I wanted to find the strain along [010] under uniaxial stress at which Sn2OF5 (C2/m) has a minimum direct gap of 3.79 eV (tolerance 0.01 eV), so I ran GPAW with HSE06@PBE at several settings. The atomic positions and cells were taken from a prior r2SCAN relaxation. The settings available to me are -2.4, -1.2, 0, +1.2 and +2.4 %, and nothing in between.

At +2.4 %, the first result was 3.73 eV.

The value from my first run was too low, and that run had used the last setting available in that direction. That left one side only, so I tried +1.2 % and got 3.77 eV.

The direction was right but the step too small, so the next run was at 0 %, which gave 3.80 eV.

This meets the target of 3.79 eV within the tolerance, and I ended the search after three runs.